At which strain along [001] under uniaxial stress does the band gap of MgZn2O3 (I4/mmm) reach 1.787 eV within 0.005 eV? Determined by calculations with LDA in VASP. Only the settings -2.25, -1.5, -0.75 and 0 % are available for runs.

The first run, at 0 %, gives 1.730 eV. With the value from the extreme setting too low, the search moves inward to -1.5 %, which gives 1.815 eV. The last two runs, joined by a straight line, put the target near -1.01 %. At -0.75 %, the closest setting available: 1.786 eV. That matches 1.787 eV within tolerance, and the search stops here, after three runs.